# Matching a wanted maximum zone-centre phonon frequency without LO shift among crystals that contain selenium

Which of 8 crystals that contain selenium has a maximum zone-centre phonon frequency without LO shift of 155 cm⁻¹, within 10 cm⁻¹? We calculate the maximum zone-centre phonon frequency without LO shift of one candidate at a time with PBEsol in VASP.

Below, each candidate appears with its known mean atomic mass.

```
candidate	mean atomic mass (u)
TiSe (NiAs type)	63
Al2CdSe4 (I-4)	69
MgCdTeSe (Pmm2)	86
K2CdSe2O6 (R-3m)	40
LaTlSe2 (R-3m)	125
K3BaSe2I (P4/mmm)	77
CdSnTeSe (P4/mmm)	109
Li3NbTe3Se (R3m)	72
```

Among crystals that contain selenium, a higher mean atomic mass mostly goes with a lower maximum zone-centre phonon frequency without LO shift, according to earlier results. The search uses this to pick its next candidate.

K2CdSe2O6 goes first, with a maximum zone-centre phonon frequency without LO shift of 798 cm⁻¹. That is too high, so we pick a crystal with a higher mean atomic mass: LaTlSe2, with 125 u. It gives 153 cm⁻¹. That matches the target of 155 cm⁻¹, and the search ends after two runs.